For WTeS (Pm), I searched for the biaxial strain in the (001) plane that gives a minimum direct gap of 1.695 eV within 0.020 eV, using calculations with PBE0@PBE in GPAW. Before these calculations, I had relaxed the crystal structures with rev-vdW-DF2. My calculations are limited to the settings -1, 0, +1 and +2 %.

At 0 %, where I began, the value came out as 1.833 eV. The value was above the target, but with only one run I did not know in which direction to change the setting. I therefore tried -1 % next and got 1.920 eV. A linear estimate from the last two runs put the target at about +1.6 %. I could not use that value exactly, so I ran +2 % instead and obtained 1.572 eV. I drew a straight line through my last two results, which crosses the target near +0.9 %. The nearest setting available was +1 %, giving 1.700 eV. The result is within the tolerance, which ended the search after four runs.